### Dependence of the mean nearest-neighbour distance of TiRu (CsCl type) on pressure

For TiRu (CsCl type), the pressure that gives a mean nearest-neighbour distance of 2.626 Å within 0.002 Å is determined with PBEsol, using Quantum ESPRESSO 7.5. Runs are possible only at the following settings: 0, 3, 6 and 9 GPa.

The search is started at 0 GPa, where 2.637 Å is obtained.

Because pressure usually brings the atoms closer together, and the value so far is too high, the search was moved to 3 GPa. A value of 2.626 Å was found.

The target of 2.626 Å is thereby met within the tolerance. No further runs are needed.